I searched for the biaxial strain in the (010) plane that gave LiGaMo2O8 (P-1) a minimum direct gap of 3.17 eV within 0.02 eV, calculating each setting with PBEsol in the unnamed plane-wave code. Only the settings -3.6, -2.4, -1.2 and 0 % were available for runs, so I could not check anything in between.

At 0 %, the first result was 3.45 eV. The result from the first run, made at an end setting, was too high. Because no setting existed past that end, the search could only continue in one direction, and −2.4 % gave 3.17 eV. With that run inside the tolerance, the search was complete after two runs.